## Searching films that contain aluminium for a given ionisation energy

Which of 13 films that contain aluminium has an ionisation energy of 7.140 eV, within 0.070 eV? The ionisation energy is calculated for one candidate at a time, with LDA in VASP. These calculations start from structures that had already been relaxed with PBEsol. Below, the band gap of each candidate is given as found in earlier calculations.

```
candidate	crystal structure	film	band gap (eV)
Al3AsP2(11-20)	P3m1	9.8 Å	0.8
Al3As2P(100)	I-4m2	7.9 Å	1.1
AlNO4(100)	P2_1	11.6 Å	1.8
AlSb(11-20)	–	11 Å, Sb at the surface	1.1
Al2In3As5(100)	Imm2	8.4 Å	1.1
AlIn2P3(100)	I-4m2	8.1 Å	1.2
AlIn2AsP2(11-20)	P3m1	4.1 Å	1.7
Al4SbAs2P(010)	Cm	6.1 Å	0.2
Al2S3(0001)	R-3c	8.2 Å	2.3
AlGa2In2P5(010)	Imm2	6.0 Å	0.2
Al4GaAs5(100)	Imm2	6.0 Å	0.2
GaAlN2(11-20)	P3m1	6.3 Å	2.2
AlGaSbAs(11-20)	P3m1	4.2 Å	1.5
```

Earlier results for films that contain aluminium show that those with a larger band gap mostly have a higher ionisation energy. This guides the choice of candidates.

1. We start with Al2In3As5(100), which gives 5.322 eV.
2. The result lies below the target. The next candidate therefore has a larger band gap: GaAlN2(11-20), at 2.2 eV, which gives 6.154 eV.
3. Too low. A larger band gap should help, so Al2S3(0001) (2.3 eV) comes next and yields 7.184 eV.

This crystal is the one that was looked for, and the search ends here.